The aim is to identify, among 14 films that contain oxygen, a crystal whose ionisation energy is 9.64 eV within 0.20 eV. Candidates are calculated sequentially with HSE03, using VASP. Structural relaxation preceded the calculations and was carried out with PBEsol.

Values of band gap for the candidates, as obtained in earlier calculations, are collected below.

| candidate | crystal structure | film | band gap (eV) |
|---|---|---|---|
| SrMgTi2O6(0001) | – | 9 Å, Sr at the surface | 3.15 |
| MgZnO2(110) | P4/mmm | 8.5 Å | 2.65 |
| GeSnO4(010) | P2_1/c | 4.6 Å | 3.31 |
| Ag6TeO6(11-20) | R-3 | 10.3 Å | 1.13 |
| MgTiO3(0001) | R-3 | 18.5 Å | 4.99 |
| MgTi2GeO6(0001) | – | 9 Å, Ge at the surface | 3.32 |
| MgO(10-10) | wurtzite | 5.7 Å | 4.14 |
| Sc2O3(0001) | – | 7 Å, O at the surface | 6.36 |
| LaCuSeO(100) | P4/nmm | 4.0 Å | 1.90 |
| AlGaCu2O4(10-10) | P-3m1 | 12.6 Å | 2.10 |
| MgTi2SnO6(0001) | – | 9 Å, Sn at the surface | 3.77 |
| SrO(001) | – | 13 Å, Sr at the surface | 3.27 |
| GeO2(100) | rutile | 8.9 Å | 3.78 |
| Cu2O(111) | Pn-3m | 9.8 Å | 1.65 |

For films that contain oxygen, earlier results indicate that the ionisation energy is mostly higher where the band gap is larger. This trend is used to select the next candidate. Starting with Ag6TeO6(11-20), the calculated ionisation energy is 5.59 eV. With the value too low, the next choice is GeO2(100), whose band gap of 3.78 eV is larger. The calculation gives 9.63 eV. This lies within the tolerance, which identifies this crystal as the one sought.